Determination of the share of P replaced by N at which Ga5AsP4 (Cm) attains a prescribed volume per atom

The share of P replaced by N at which the volume per atom of Ga5AsP4 (Cm) reaches 13.7 Å³, within 0.4 Å³, is determined from calculations with PBE in VASP 6.6.1. Only the settings 0, 25, 50, 75 and 100 % could be sampled in the runs.

The first calculation, at 0 %, gives 21.4 Å³. Since the value at the extreme setting used first was too high, the search was continued on the only remaining side, with 25 %. A value of 19.2 Å³ was obtained. The previous step went in the right direction but not far enough. The next calculation is therefore performed further on, at 50 %, and gives 17.2 Å³. The straight line through the two latest values crosses the target at roughly 94 %. Accordingly, 100 % is chosen as the nearest available setting, and 13.7 Å³ is obtained. This result meets the target within the tolerance. The search was accordingly concluded, four runs having been made in all.